# Memo: which of the crystals of four elements meets the wanted minimum direct gap

This memo covers a search through 9 crystals of four elements for a minimum direct gap of 0.644 eV, with a tolerance of 0.100 eV. I run AM05 calculations in Quantum ESPRESSO on one candidate at a time. The geometries come from an earlier relaxation with PBEsol. For each candidate I already have the mean atomic mass:

| candidate | structure | mean atomic mass (u) |
|---|---|---|
| BaZrAl2O6 | R32 | 37.85 |
| ZnBeCdSe3 | P3m1 | 70.62 |
| CaCdC2O6 | R-3 | 27.25 |
| TiFe2PbO6 | R3 | 46.28 |
| HfSnPb2O6 | Pmm2 | 80.76 |
| Mg2Cd4Te3Se3 | P3m1 | 93.16 |
| Sc2AlGaN4 | Imm2 | 30.33 |
| YSc2Al3N6 | Cm | 28.65 |
| Ba2LaTaO6 | Pmm2 | 69.05 |

Earlier results for crystals of four elements show that those with a higher mean atomic mass mostly have a smaller minimum direct gap. This relation guides the choice among the candidates.

1. Starting with HfSnPb2O6, I obtain a minimum direct gap of 2.403 eV.
2. Above the target, so next comes Mg2Cd4Te3Se3, whose mean atomic mass is higher at 93.16 u. It gives 0.575 eV.

That is within tolerance of the target, so this is the crystal the search was for.